Finding the strain along [111] under uniaxial stress at which ZnS (zinc blende) has the required uniaxial stress

Calculations with MACE-MPA-0 in MACE serve to determine the strain along [111] under uniaxial stress at which ZnS (zinc blende) reaches a uniaxial stress of -1.64 GPa, within 0.20 GPa. Calculations can be carried out only at the following settings: -1.5, -0.75, +0.75 and +1.5 %.

The first run, at +0.75 %, gives 0.86 GPa.

Physically, more stretching needs more tensile stress. The value so far being too high, the next run uses -1.5 % and produces -1.74 GPa. This is within the tolerance of the target, and the search ends.